### Solution: picking one of the crystals that contain zinc with a set maximum zone-centre phonon frequency without LO shift

Problem: which of 14 crystals that contain zinc has a maximum zone-centre phonon frequency without LO shift of 212.77 cm⁻¹, within 9.00 cm⁻¹? The maximum zone-centre phonon frequency without LO shift is calculated with WC in SIESTA, one candidate at a time. The table gives the known mean atomic mass of the candidates:

| candidate | structure | mean atomic mass (u) |
|---|---|---|
| ZnCdSe2 | P3m1 | 84 |
| MgZnTeSe | Pmm2 | 74 |
| Zn2AsI | R3m | 83 |
| ZnCdTe2 | R3m | 108 |
| VZn3 | Cu3Au type | 62 |
| ZnAu | CsCl type | 131 |
| YZn3C2 | P6/mmm | 52 |
| TiZn3 | Cu3Au type | 61 |
| Zn3Au | P-6m2 | 98 |
| MgZnSe2 | Pmn2_1 | 62 |
| MgZnO2 | Pmn2_1 | 30 |
| Zn2Sn | antifluorite | 83 |
| LaZn3C2 | P6/mmm | 60 |
| ZnCdTeSe | P3m1 | 96 |

Guide for the choice: in earlier results for crystals that contain zinc, the maximum zone-centre phonon frequency without LO shift is mostly lower where the mean atomic mass is higher.

The first candidate is MgZnO2, with a maximum zone-centre phonon frequency without LO shift of 560.83 cm⁻¹. The result lies above the target, so Zn3Au, whose mean atomic mass is higher at 98 u, is tried. It gives 200.98 cm⁻¹. The straight line through the last two points meets the target at a mean atomic mass near 96 u. The candidate closest to this is ZnCdTeSe (96 u): 214.53 cm⁻¹. That matches the target of 212.77 cm⁻¹, and the search stops after three runs.